## Cd2SO (P4/mmm): biaxial strain in the (110) plane required for a given in-plane stress

Problem: at which biaxial strain in the (110) plane does the in-plane stress of Cd2SO (P4/mmm) reach 1.0 GPa, within 0.2 GPa? Calculations with PBEsol in the unnamed plane-wave code answer this. Admissible settings: -1, -0.5, +0.5 and +1 %. No intermediate values can be computed.

At +1 %, the first run yields 1.7 GPa.

The last result is too high, and more stretching needs more tensile stress. Accordingly, +0.5 % is tried next. It yields 0.9 GPa.

The deviation from the target 1.0 GPa is within the tolerance. The search ends here.

The interpolated setting for exactly 1.0 GPa is about +0.562 %.